Films with (001) faces that contain phosphorus screened for work function

Target: a work function of 5.110 eV, within 0.040 eV. Candidates: 12 films with (001) faces that contain phosphorus. Method: PBEsol in VASP, one candidate per run. Values of mean nearest-neighbour distance for each candidate, from earlier calculations, are listed below.

```
candidate         crystal structure                    film  mean nearest-neighbour distance (Å)
GaP(001)                  rock salt                   5.1 Å                                2.438
Pd3As4P2(001)                     –   9 Å, P at the surface                                2.329
Zn3Sn3Sb4P2(001)                  –  14 Å, P at the surface                                2.742
CuP2(001)                    P2_1/c                   6.8 Å                                2.199
SrPbP(001)                        –  9 Å, Pb at the surface                                2.686
GdP(001)                          –  8 Å, Gd at the surface                                2.791
NiP(001)                       Pbca                   8.9 Å                                2.193
ErP(001)                  rock salt                   5.6 Å                                2.778
InP(001)                  rock salt                  16.4 Å                                2.697
WP(001)                        Pnma                  12.5 Å                                2.444
NiP2(001)                      C2/c                   9.7 Å                                2.170
MoP4(001)                      C2/c                   8.1 Å                                2.218
```

Among films with (001) faces that contain phosphorus, a larger mean nearest-neighbour distance has mostly been found together with a smaller work function in earlier results. This trend is used to select candidates.

1. The first candidate is InP(001). Its work function comes out as 4.666 eV.
2. Too low. Moving to a smaller mean nearest-neighbour distance, the next run is WP(001) (mean nearest-neighbour distance 2.444 Å), with a result of 4.879 eV.
3. Fitting a straight line to the last two points, the target corresponds to a mean nearest-neighbour distance near 2.170 Å. NiP2(001), at 2.170 Å, is the nearest candidate left and yields 5.128 eV.

With this result the target of 5.110 eV is met. This is the crystal sought.